Among 15 crystals of space group Pm, one with a maximum instantaneous d-shell moment of 0.943 μB, within 0.050 μB, was sought. The maximum instantaneous d-shell moment was calculated for one candidate at a time with w2dynamics 1.1.5 on the bands of Quantum ESPRESSO 7.5 at the PBEsol+DMFT level. The geometries used were obtained from a preceding relaxation with r2SCAN. DMFT describes the paramagnet at 600 K. The candidates are listed below together with their maximum lasting d-shell moment, taken from earlier calculations.

| candidate | max. lasting moment of a d shell (μB) |
|---|---|
| MnW3B8 | 1.189 |
| Al7CoNi4Pt2 | 0.337 |
| Ta2RuCN2 | 0.186 |
| Al2Ni2CuAg5 | 0.417 |
| ZnGa2In2CuO8 | 0.927 |
| Al2Ni2Cu3Pt3 | 0.441 |
| Al7Co4NiPt2 | 0.377 |
| NiPd2IrSi4 | 0.025 |
| Mg2ZnNiO4 | 1.904 |
| Ta2NbCN2 | 0.066 |
| Cr2Pd3Pt5 | 3.751 |
| Al2Ni2Cu3Ag3 | 0.403 |
| CoNiPd2Si4 | 0.084 |
| PdPt3Si4 | 0.011 |
| Al8FeRuOs2 | 0.672 |

For crystals of space group Pm, it was found earlier that the maximum instantaneous d-shell moment is mostly larger where the maximum lasting d-shell moment is larger. This trend is used in selecting candidates.

1. The search was started with Al2Ni2Cu3Pt3. Its maximum instantaneous d-shell moment was found to be 1.044 μB.
2. A result above the target was obtained, so Al7CoNi4Pt2 was selected, having a smaller maximum lasting d-shell moment of 0.337 μB. The calculation gave 1.344 μB.
3. Contrary to the rule of thumb, the result for Al7CoNi4Pt2 departed from the target. The maximum lasting d-shell moment alone is thus insufficient as a guide, and the search was continued. Since the last result was too high, a candidate with a smaller maximum lasting d-shell moment was taken. For PdPt3Si4 (0.011 μB), 0.775 μB was obtained.
4. Drawing a straight line through the previous two results pointed to a maximum lasting d-shell moment of about 0.107 μB. Among those left, CoNiPd2Si4 (0.084 μB) was closest. Its result was 1.329 μB.
5. The value exceeds the target. Accordingly, NiPd2IrSi4, whose maximum lasting d-shell moment is smaller at 0.025 μB, was calculated next and yielded 0.974 μB.

The target of 0.943 μB is thus met within the tolerance, and the search is concluded after five runs.